We looked for a crystal among 10 crystals of space group P-4m2 that contain selenium whose maximum zone-centre phonon frequency without LO shift is 182.8 cm⁻¹, with a tolerance of 7.0 cm⁻¹. Each candidate was calculated in turn with MACE-MPA-0 in MACE.

From earlier calculations we already know the bulk modulus for every candidate. These values are shown here:

| candidate | bulk modulus (GPa) |
|---|---|
| Ga3CuP2Se2 | 67.87 |
| Mn2TeSe | 42.01 |
| Ga3CuAs2Se2 | 59.87 |
| LiGa3As2Se2 | 44.09 |
| Li2VSe2 | 27.55 |
| Mg2SeS | 52.48 |
| In3AgSb2Se2 | 40.56 |
| Zn2SeS | 62.89 |
| Al3CuP2Se2 | 75.29 |
| Cu2SeO | 76.24 |

To pick candidates, we used a trend from earlier results for crystals of space group P-4m2 that contain selenium. There, a higher bulk modulus mostly comes with a higher maximum zone-centre phonon frequency without LO shift. For Cu2SeO, our first candidate, we get a maximum zone-centre phonon frequency without LO shift of 369.0 cm⁻¹. Since this is too high, the next candidate should have a lower bulk modulus. We chose In3AgSb2Se2 (40.56 GPa) and got 178.1 cm⁻¹. This matches 182.8 cm⁻¹ within the tolerance, so the search is over.